In this exercise we ask at which biaxial strain in the (001) plane the strain normal to the plane of TaAs (I4_1md) reaches 0.6 %, within 0.1 %. We answer it with PBEsol calculations in VASP. Keep in mind that results can be obtained for -1, -0.5, +0.5 and +1 % only, so those are the settings we can check.

We start at +1 %. The result is −1.0 %.

So far the result is too low. Here it helps that a crystal that is stretched in a plane usually gets thinner across it. Following that, we move to +0.5 %, which gives −0.6 %.

A straight line through the last two runs reaches the target at about −1.00 %. The nearest available setting is −1 %, and it gives 1.1 %.

Drawing a straight line through the last two points, we expect the target near −0.56 %. We run the closest setting, −0.5 %, and get 0.6 %.

This meets the target of 0.6 % within the tolerance, which took four runs in all.